The task is to find the pressure at which the density of states near the Fermi level of ReMoSe4 (P-6m2) reaches 0.591 states/eV per atom, within 0.004 states/eV per atom. We answer it with r2SCAN+D3(BJ) calculations in VASP. Here the available settings are 0, 1.5, 3, 4.5 and 6 GPa, and results exist for no others.

The first run, at 4.5 GPa, gives 0.544 states/eV per atom. The value is below the target, but one run alone does not show the direction, so we try 3 GPa next and obtain 0.571 states/eV per atom. The linear estimate from the last two runs is about 1.9 GPa, so the next run is at the nearest available setting, 1.5 GPa. It gives 0.591 states/eV per atom. Since this lies within the tolerance of the target value, we stop here, having made three runs in total.

In order of execution, the runs just described are summarised below.

```
pressure (GPa)	DOS within 0.2 eV of the Fermi level (states/eV per atom)
4.5	0.544
3	0.571
1.5	0.591
```